# Search over share of Be replaced by Hf for a chosen maximum zone-centre vibration frequency of Be (hcp)

The target was a maximum zone-centre vibration frequency of 459.53 cm⁻¹ for Be (hcp), within 30.00 cm⁻¹, reached by varying the share of Be replaced by Hf. The calculations used PET-OMAD-S in UPET. Runs were possible only at 0, 12.5, 50, 75 and 100 %.

A first calculation at 75 % returned 353.61 cm⁻¹. One run below the target left the direction open, so the next was made at 100 %. It gave 118.87 cm⁻¹.

The result moved away from the target. A run on the other side, at 50 %, gave 471.93 cm⁻¹. This was close enough to 459.53 cm⁻¹ to end the search. In total it took three runs.